Which of 11 crystals of two elements has a volume per atom of 30.07 Å³, within 0.80 Å³? We calculate the volume per atom of one candidate at a time with PBE in VASP. Below, each candidate appears with its known mean atomic mass.

\begin{tabular}{lrr}
\hline
candidate & structure & mean atomic mass (u) \\
\hline
MnAl5 & P6/mmm & 31.64 \\
Si4Sn & P4/mmm & 46.21 \\
Ti2Pd & I4/mmm & 67.38 \\
Sm3Ta & Im-3m & 158.01 \\
B5P & F-43m & 14.17 \\
Sc4Be & Pm-3m & 37.77 \\
SnSe3 & P6\_3/mmc & 88.91 \\
MgW & NiAs type & 104.07 \\
ZnSe2 & R-3m & 74.44 \\
PC & I4mm & 21.49 \\
K3Sc & I4/mmm & 40.56 \\
\hline
\end{tabular}

The search draws on a trend in earlier results for crystals of two elements. Those with a higher mean atomic mass mostly show a larger volume per atom.

We begin with PC, which gives 9.39 Å³. The result falls short. The next candidate, SnSe3, has a higher mean atomic mass of 88.91 u and yields 23.15 Å³. To raise the value, we try MgW, with a mean atomic mass of 104.07 u, which is higher. It returns 17.29 Å³. Against expectation, MgW takes the result further from the target. The mean atomic mass clearly does not settle everything, and the search goes on. To raise the value, we try Sm3Ta, with a mean atomic mass of 158.01 u, which is higher. It returns 29.74 Å³. This is the crystal the search is after, found after four runs.